Search over biaxial strain in the (001) plane for a chosen band gap of PbTiO3 (P4mm)

The band gap of PbTiO3 (P4mm) depends on the biaxial strain in the (001) plane, and HSE06 runs in VASP are used to find where it reaches 3.00 eV, within 0.01 eV. The crystal structures were relaxed beforehand with a different method, PBEsol. Runs are available only at the following settings: -3, -2, -1 and 0 %.

At 0 %, the first run yields 2.93 eV. Only settings on one side of the first run remain, since that run sat at the end of the range and fell below the target. Running -1 % gives 2.97 eV. Drawing a straight line through the last two results puts the target near -1.7 %. The next run uses -2 % and gives 3.00 eV. This is within the tolerance of the target, and the search ends after three runs.

The complete sequence of runs, as performed, is given in the table that follows.

```
strain (%)  band gap (eV)
0                    2.93
-1                   2.97
-2                   3.00
```